Among 13 crystals of four elements, which reaches a transverse speed of sound of 2.85 km/s to within 0.10 km/s? Unnamed-code calculations with PBEsol, one candidate at a time, will tell. For every candidate, the volume per atom is already available from previous calculations and is listed below.

```
candidate           volume per atom (Å³)
AlGaCu2O4 (P2/c)                  10.402
Zr2Ti2CuAg (P4mm)                 17.657
SiGe4SnN8 (R3m)                   10.207
Si2Ge2SnC (P3m1)                  19.359
Mg2TiSnO6 (R3)                    10.784
Si3Ge4SnC8 (Fmm2)                 11.711
ZnCdHgSe3 (Imm2)                  26.304
CdCu2SiTe4 (Aem2)                 27.505
Ti2MoSi4Ge2 (C222)                14.110
TaAlCoIr (P4mm)                   13.519
Mg2Si2As3P (C2)                   22.610
NaLaZr2O6 (P4/mmm)                13.733
Zn2HgTe2Se (P3m1)                 28.131
```

Earlier results for crystals of four elements show that those with a larger volume per atom mostly have a lower transverse speed of sound. This guides the choice of candidates.

The calculation for Si3Ge4SnC8, the first candidate, yields 5.37 km/s.

The result is above the target. We move to a larger volume per atom and take ZnCdHgSe3 (26.304 Å³), which gives 1.67 km/s.

The linear estimate is a volume per atom of about 21.650 Å³. Of the remaining candidates, Mg2Si2As3P comes closest with 22.610 Å³, and it gives 2.92 km/s.

It meets the target 2.85 km/s, and the search ends with this crystal.